This section determines the share of Bi replaced by Pb at which the formation energy of KBi2 (cubic Laves) reaches -0.26 eV/atom, within 0.01 eV/atom, using PET-OMat-S calculations in UPET. Calculations are available only at the settings 0, 25, 50, 75 and 100 %.

The first run, at 100 %, gives -0.18 eV/atom.

The value from the first run, made at the end of the available range, is too high. The search accordingly moves to the settings that remain on one side, beginning with 75 %, which gives -0.24 eV/atom.

The value moved toward the target without reaching it, and the search continues further at 50 %, which gives -0.26 eV/atom.

This is within the tolerance, and the search ends after three runs.